# The biaxial strain in the (0001) plane at which WSeS (P6_3mc) reaches a set density

At which biaxial strain in the (0001) plane does the density of WSeS (P6_3mc) come to 9.268 g/cm³, within 0.030 g/cm³? The search answers this with PET-OMAD-S+D3(BJ) calculations in UPET 0.3.1. Calculations are available only at -2, -1, 0, +1 and +2 %.

At −1 %, the first run gives 9.417 g/cm³. A result that is too high calls for a change of setting. The change is chosen because stretching a crystal usually lowers its density. 0 % is taken next. It yields 9.271 g/cm³. The tolerance is met. The search took two runs in total.